For YHfCoNi (Pmc2_1), we search for the strain along [100] under uniaxial stress that gives a mean nearest-neighbour distance of 2.6192 Å, with a tolerance of 0.0009 Å. The calculations use PBE in VASP. The available settings are 0, +0.8, +1.6 and +2.4 %. Nothing in between can be computed.

The first setting is 0 %, which gives 2.6143 Å.
The result so far is too low. Since stretching a crystal usually moves its atoms apart, the next run uses +0.8 %, which gives 2.6197 Å.
That falls within the tolerance, so the search is finished.
Between the runs, an interpolation puts exactly 2.6192 Å at roughly +0.726 %.